# Crystals of space group Cmcm that contain silicon with a desired maximum zone-centre phonon frequency without LO shift

Which of 9 crystals of space group Cmcm that contain silicon has a maximum zone-centre phonon frequency without LO shift of 439.9 cm⁻¹, within 20.0 cm⁻¹? We calculate the maximum zone-centre phonon frequency without LO shift one candidate at a time with PBEsol in VASP 6.6.1. Previously calculated volumes per atom of the candidates are given below.

| candidate | volume per atom (Å³) |
|---|---|
| NbSi | 15.110 |
| YSi | 21.062 |
| MgSiO3 | 8.175 |
| TiSi | 14.511 |
| HfSi2 | 15.893 |
| NbSi2 | 14.744 |
| TiSiO4 | 10.925 |
| YbSi | 22.330 |
| SrSi | 26.805 |

For crystals of space group Cmcm that contain silicon, earlier results link a larger volume per atom mostly to a lower maximum zone-centre phonon frequency without LO shift. This guides the selection. We start with TiSi, whose maximum zone-centre phonon frequency without LO shift comes out as 462.7 cm⁻¹. Since the value lies above the target, we turn to NbSi, whose volume per atom is larger at 15.110 Å³. It gives 461.3 cm⁻¹. To lower the result, the next candidate has a larger volume per atom: HfSi2 at 15.893 Å³, yielding 446.6 cm⁻¹. This crystal meets the target of 439.9 cm⁻¹, ending the search after three runs.